Which strain along [110] under uniaxial stress brings the volume per atom of TiAl3 (I4/mmm) to 15.829 Å³, within 0.020 Å³? Calculations with PBE in GPAW can answer this. The available settings are limited to -2, -1, 0, +1 and +2 %, so the answer has to be taken from among these.

At 0 %, the calculation gives 15.949 Å³.

Because stretching a crystal usually gives it more volume, and the current value is too high, the appropriate next step is −2 %. The run there gives 15.700 Å³.

A straight line through the last two runs reaches the target at about −1.0 %. The nearest available setting is −1 %, which gave 15.825 Å³.

This meets the target within the tolerance. The search is complete after three runs.